This search covers 9 crystals of three elements. We seek an effective hole mass of 1.68 mₑ within 0.06 mₑ. Each candidate is calculated in turn with PBEsol in VASP. The band gap of the candidates, from earlier calculations, is listed below.

```
candidate         band gap (eV)
Li8GeO6 (P6_3cm)            3.6
LuGaO3 (R-3c)               3.8
ZnCd2Te3 (Cm)               0.7
LiTaS3 (R3c)                0.6
Cd6Te5S (P31m)              0.6
CsGeBr3 (R3m)               0.4
PbCO3 (Pnma)                3.2
AlBi3O6 (R3)                2.2
La2SeO2 (P-3m1)             2.3
```

Earlier results for crystals of three elements show that a larger band gap mostly goes with a larger effective hole mass. This guides the choice.

1. We start with CsGeBr3. It gives 0.05 mₑ.
2. Since this is too low, a crystal with a larger band gap is taken next: Li8GeO6, with a band gap of 3.6 eV, which gives 2.22 mₑ.
3. A straight line through the last two results puts the target at a band gap of about 2.8 eV. Of the remaining candidates, PbCO3 comes nearest, at 3.2 eV. It gives 1.67 mₑ.

This crystal matches the target of 1.68 mₑ. No further candidates are needed.